Suppose we want a crystal with a formation energy of −1.910 eV/atom, give or take 0.070 eV/atom, among 9 crystals of space group Cc. We calculate the formation energy of the candidates one by one with MACE-MPA-0+D3(BJ), using MACE 0.3.16.

The following table gives, for each candidate, the volume per atom found in earlier calculations.

```
candidate  volume per atom (Å³)
In3AsP2                  26.746
SnSeS                    27.832
HfSiN2O                  14.894
Ga3SbAs2                 24.710
GaP3O9                   12.180
ZrSiN2O                  15.345
Al3InAs4                 24.004
Ga3AsP2                  21.072
Al3AsP2                  20.935
```

A useful guide here comes from earlier results for crystals of space group Cc. In these, a larger volume per atom is mostly found together with a higher formation energy, and we chose candidates accordingly.

Our first choice is SnSeS, with a calculated formation energy of −0.376 eV/atom.

We need to bring the value down, so the next crystal should have a smaller volume per atom. We pick ZrSiN2O (15.345 Å³) and get −1.798 eV/atom.

A straight line through the last two results puts the target at a volume per atom of about 14.361 Å³. Of the candidates left, HfSiN2O comes nearest, with 14.894 Å³, and it gives −1.925 eV/atom.

This crystal fulfils the target of −1.910 eV/atom. It is the one we were looking for, found after three runs.